### Finding the biaxial strain in the (0001) plane that gives HfSiC2 (P6_3mc) the wanted minimum direct gap

For HfSiC2 (P6_3mc), I'm looking for the biaxial strain in the (0001) plane that gives a minimum direct gap of 0.818 eV ± 0.030 eV, using optB88-vdW in CP2K. The geometries used here were relaxed with PBEsol first. The settings we could run are -1.6, -0.8, 0, +0.8 and +1.6 %. Nothing in between was computed.

The first calculation, at -0.8 %, gives 0.972 eV. Above target. To see which way to go, the next run is at -1.6 %, with 0.832 eV. That is within the tolerance, so the search stops here.